Finding the pressure at which the volume per atom of TlPbI2Cl (P4/mmm) is 39.67 Å³, within 0.30 Å³, took several PBEsol calculations in Quantum ESPRESSO, which I describe below. The settings open to us are 0, 1.5, 3 and 4.5 GPa, and no other values can be run.

To begin with I tried 3 GPa, which gave 37.95 Å³. Since the value was too low and pressure lowers the volume per atom, the sensible next step was 0 GPa. It gave 42.42 Å³. A linear estimate from the last two runs gives roughly 1.8 GPa, and since 1.5 GPa is the nearest available setting, I ran that and obtained 39.86 Å³. Since this lies within the tolerance, the search was complete after three runs.